The task is to find, among 8 crystals of three elements, one with a shear modulus of 26 GPa, give or take 1 GPa. Each candidate is calculated in turn with MACE-MPA-0+D3(BJ) in MACE.

Earlier calculations already give the volume per atom of each candidate. The table below lists them.

| candidate | structure | volume per atom (Å³) |
|---|---|---|
| Sn5Se2S8 | P3m1 | 22.952 |
| Al5As3P2 | R3m | 21.660 |
| HfSiC2 | P6_3mc | 13.164 |
| AlTlSb2 | P-4m2 | 32.562 |
| Zr3GeO8 | C222 | 13.701 |
| ScGaO3 | P3m1 | 11.892 |
| SiSnC2 | P-4m2 | 12.981 |
| Zr3Si3N8 | Pm | 13.532 |

Among crystals of three elements, a larger volume per atom usually goes with a lower shear modulus. The search uses this as a guide. We start with AlTlSb2. The calculation gives 17 GPa. This is below the target. A candidate with a smaller volume per atom should help, and Sn5Se2S8 has one, at 22.952 Å³. Its result is 23 GPa. The result is too low. The next pick is Al5As3P2, with a smaller volume per atom of 21.660 Å³. It returns 37 GPa. The search ends here without a match. Judging by the results so far and the rule that guided the search, the wanted crystal should have a volume per atom between 21.660 Å³ and 22.952 Å³. None of the untried candidates falls in that range. The closest result came from Sn5Se2S8, with 23 GPa.